The task is to find, among 10 films with (100) faces that contain silicon, a crystal whose work function is 4.493 eV within 0.040 eV. We use r2SCAN in the unnamed plane-wave code and calculate one candidate after the other. The following table shows the mean nearest-neighbour distance for all candidates, known from earlier calculations.

```
candidate         crystal structure                    film  mean nearest-neighbour distance (Å)
Ti2Pt6Si3Ge(100)                  –  8 Å, Ti at the surface                               2.4667
ZrTiSi3Ge(100)                   C2                   8.7 Å                               2.5176
Ir3Si2C(100)                      –   8 Å, C at the surface                               2.1944
BaPdSiGe2(100)                 I4mm                   4.5 Å                               2.6545
LuRu2Si2(100)                I4/mmm                   6.2 Å                               2.4809
ThCoSi3(100)                   I4mm                  10.3 Å                               2.4018
BaPt4Si4(100)                  I4/m                  16.9 Å                               2.4782
LaNiSi(100)                  I4_1md                   4.2 Å                               2.4575
Y2AlSi2(100)                   Immm                  10.2 Å                               2.6727
CoIrSiGe(100)                  P2_1                  18.4 Å                               2.3158
```

For films with (100) faces that contain silicon, a larger mean nearest-neighbour distance mostly goes with a smaller work function, according to earlier results. This helps us decide which candidate to try.

1. For Y2AlSi2(100), our first candidate, the calculation gives 3.568 eV.
2. The value is too low, so we choose LuRu2Si2(100), which has a smaller mean nearest-neighbour distance of 2.4809 Å. The calculation gives 4.472 eV.

This is within the tolerance, so this crystal is the one we were looking for.